Matching a target minimum direct gap within a set of crystals of four elements

Among 9 crystals of four elements, we look for a minimum direct gap of 0.990 eV, give or take 0.040 eV. The candidates are calculated one after another using LDA in GPAW. The crystal structures were relaxed beforehand with rev-vdW-DF2.

For every candidate, the mean atomic mass is already known and listed here.

```
candidate         mean atomic mass (u)
Ca2TaBiO6 (Pmm2)                  56.6
WMo3Te4Se4 (Pm)                  108.2
Sn2Pb2Se3S (Pm)                  115.1
Mg2CdSn5Se8 (Pm)                  86.6
W2Mo2Te7S (Cm)                   123.7
WMoSe2S2 (P3m1)                   83.6
NbReW2Se8 (Pmm2)                 106.5
MgCdGe2O4 (P4mm)                  43.2
MgZnSnO3 (P4mm)                   42.7
```

Among crystals of four elements, a higher mean atomic mass has mostly gone with a smaller minimum direct gap in earlier results, which helps us decide what to try.

The first candidate is WMoSe2S2, with a minimum direct gap of 1.394 eV.

With the result above the target, the next choice is WMo3Te4Se4, which has a higher mean atomic mass of 108.2 u. Its result is 0.887 eV.

Drawing a straight line through the two latest results suggests a mean atomic mass of about 103.2 u. The closest remaining candidate is NbReW2Se8 (106.5 u), which gives 0.971 eV.

That meets the target of 0.990 eV, and this crystal is the one we were after.